Biaxial strain in the (110) plane as a handle on the minimum direct gap of Sr2HfTiO6 (I4/m)

The question is at which biaxial strain in the (110) plane the minimum direct gap of Sr2HfTiO6 (I4/m) reaches 2.67 eV, within 0.01 eV. I answered it with PBEsol calculations in VASP. For reference, the setup only allows runs at 0, +0.8, +1.6 and +2.4 %.

At 0 %, the first calculation comes out at 2.74 eV.
Since the first run used an extreme setting and its value was too high, the search can only move one way from there. The next run, with +1.6 %, gave 2.65 eV.
With the target bracketed by 0 % and +1.6 %, the next setting is +0.8 %, between them. That gives 2.70 eV.
The target of 2.67 eV falls between the results for +0.8 % and +1.6 %, two neighbouring settings, yet neither one is close enough. +1.6 % comes nearest at 2.65 eV. Interpolating linearly between them puts the target at roughly +1.28 %.

All of the runs mentioned so far are collected here, oldest first:

| strain (%) | minimum direct gap (eV) |
|---|---|
| 0 | 2.74 |
| 1.6 | 2.65 |
| 0.8 | 2.70 |